## Strain normal to the plane of Na3LiS4 (P3m1) as a function of biaxial strain in the (0001) plane

The question considered here is at which biaxial strain in the (0001) plane the strain normal to the plane of Na3LiS4 (P3m1) reaches 0.9 %, to within 0.1 %. It is answered by calculations with PBEsol+D3(BJ) in SIESTA. It should be understood that results can be obtained solely at -2, -1, +1 and +2 %.

At +2 %, the starting point, the result is −0.8 %.
The value obtained so far is too low. Since a crystal that is stretched in a plane usually gets thinner across it, the next run is made at +1 %, which gives −0.4 %.
Drawing a straight line through the two most recent results, one expects the target at roughly −2.2 %. At −2 %, the nearest setting to this, the value is 0.9 %.
The deviation from the target is within the tolerance, and the search ends here.